I need the strain along [100] under uniaxial stress at which W3MoTe6S2 (Pm) has a volume per atom of 24.01 Å³, with a tolerance of 0.01 Å³. To find it I ran r2SCAN+D3(BJ) calculations in VASP at several settings. Runs are available only at -3.6, -2.4, -1.2 and 0 %.

At 0 % the result is 24.30 Å³. It is known that stretching a crystal usually gives it more volume. The value I have is too high, so I stepped to -1.2 % on the appropriate side and obtained 24.20 Å³.

From the last two runs, a linear estimate points to about -3.5 %, so I chose -3.6 % as the nearest available setting. It gives 24.02 Å³. That is within tolerance, so I stopped there.